The task is to find, among 8 films with (010) faces that contain sulfur, a crystal whose electron affinity is 3.8 eV, within 0.1 eV. Each candidate is calculated in turn with HSEsol as implemented in VASP. Prior to these calculations, the structures were relaxed with PBEsol. Values of the band gap are already available for all candidates from earlier calculations and are summarized in the following table.

| candidate | crystal structure | film | band gap (eV) |
|---|---|---|---|
| Ge3TeSeS(010) | Cm | 4.0 Å | 1.496 |
| Ge5Te2Se2S(010) | Cm | 8.0 Å | 1.127 |
| Pb3SeS2(010) | Immm | 6.0 Å | 1.962 |
| PdSeS(010) | Pca2_1 | 17.1 Å | 0.205 |
| SnPb2S3(010) | Immm | 8.8 Å | 0.997 |
| Pb2TeS(010) | – | 8 Å, S at the surface | 0.964 |
| Ge2SeS(010) | Cm | 9.6 Å | 0.947 |
| Sb2TeSeS(010) | P2_1/m | 4.1 Å | 2.339 |

Earlier results for films with (010) faces that contain sulfur show a tendency for the electron affinity to be smaller when the band gap is larger. This is used to guide the selection.

We start with Pb2TeS(010), which gives 4.2 eV.

This is too high, so a crystal with a larger band gap comes next: Ge3TeSeS(010), whose band gap is 1.496 eV. It gives 3.8 eV.

The search thus ends with this crystal, which meets the target within the tolerance.